**Finding the pressure at which CrB2 (P6/mmm) reaches a target density**

The question addressed here is which pressure brings the density of CrB2 (P6/mmm) to 5.473 g/cm³, to within 0.020 g/cm³, and it is answered by a series of PBE calculations with VASP 6.6.1. Runs are available at 0, 4, 8 and 16 GPa and at no other setting.

At 4 GPa, the starting point of the search, the result is 5.404 g/cm³.

As the current result is too low and pressure raises the density, the search continues on the side this indicates, with 8 GPa. That run gives 5.485 g/cm³. The result therefore agrees with the target of 5.473 g/cm³ within the tolerance, and no further runs are needed.